The task: find the biaxial strain in the (110) plane that gives BaYAs (I4/mmm) a mean nearest-neighbour distance of 2.937 Å, within 0.003 Å. We calculate with PBE in VASP. Only a fixed set of settings is available: -2, -1, 0, +1 and +2 %.

At 0 % the calculation gives 2.957 Å. Physics points the way here: stretching a crystal usually moves its atoms apart. With the value too high, we pick -1 %. The result is 2.937 Å. This lies within the tolerance of the target, so the search ends.